## Matching a wanted maximum zone-centre phonon frequency without LO shift with one of the crystals that contain scandium

To find which of 10 crystals that contain scandium has a maximum zone-centre phonon frequency without LO shift of 689 cm⁻¹, within 20 cm⁻¹, we run PBE calculations in VASP on one candidate at a time.

We already have the mean atomic mass for all of them, as listed below.

| candidate | structure | mean atomic mass (u) |
|---|---|---|
| Sc2AgSn | F-43m | 79.12 |
| Li2ScInO4 | I-4m2 | 29.71 |
| ScGaIn2O6 | P-6m2 | 44.03 |
| ScPdSb | half-Heusler | 91.05 |
| ScCu2 | I4/mmm | 57.35 |
| ScAl2InN4 | R-3m | 33.72 |
| ScAlO3 | Pnma | 23.99 |
| ScBiSeO2 | I4mm | 72.98 |
| Sr2ScTaO6 | C2/m | 49.71 |
| YScIn2N4 | Pmm2 | 52.44 |

Earlier results for crystals that contain scandium show that those with a higher mean atomic mass mostly have a lower maximum zone-centre phonon frequency without LO shift. We use this to guide the choice.

We start with Li2ScInO4. Its maximum zone-centre phonon frequency without LO shift comes out as 563 cm⁻¹.

Too low. We pick a crystal with a lower mean atomic mass, ScAlO3 (23.99 u), and get 691 cm⁻¹.

That matches 689 cm⁻¹ closely enough, and we have found our crystal.